Among 10 crystals of space group P3m1, which has an effective electron mass of 0.100 mₑ, within 0.020 mₑ? To find out, we calculated the effective electron mass of one candidate at a time with r2SCAN+D3(BJ) in VASP. The crystal structures used here had been relaxed beforehand with PBE+D3(BJ).

From earlier calculations, the minimum direct gap of each candidate is known. We list these values here.

```
candidate,minimum direct gap (eV)
Ga3InSe3S,1.2
Ga4TeSe3,0.9
GaIn3Se4,0.7
GaIn3Se2S2,0.9
CaPb2I6,2.7
Ga4In4Se5S3,1.0
Na2CuBr2Cl,2.1
GaIn3Se3S,0.9
Al3Ga5Se6S2,1.5
Al2Ga5InSe8,1.3
```

Earlier results for crystals of space group P3m1 show that those with a larger minimum direct gap mostly have a larger effective electron mass. We use this to guide the choice of candidates.

The search begins with Ga4TeSe3. Its effective electron mass is 0.122 mₑ.

This is too high, so the next candidate should have a smaller minimum direct gap. We chose GaIn3Se4, with a minimum direct gap of 0.7 eV, which gives 0.112 mₑ.

This crystal is the one we were looking for, and the search ends here.